For YScInN3 (P3m1), the strain along [0001] under uniaxial stress is sought at which the band gap comes to 2.251 eV (within 0.002 eV). Calculations with HSE06 in PySCF 2.15.1 were used for this. The crystal structures had been relaxed beforehand with PBEsol, a different method from the one used here. It should be kept in mind that calculations are possible at -3, -2, -1 and 0 % and at no other settings.

The initial run was done at −1 % and yields 2.227 eV. This is too low, and from one run the direction to go is not known, so a second run is made at −2 %. It gives 2.247 eV. The direction was correct but the step was too short. At −3 %, further along, 2.251 eV is obtained. That lies within the tolerance, and no further runs were needed.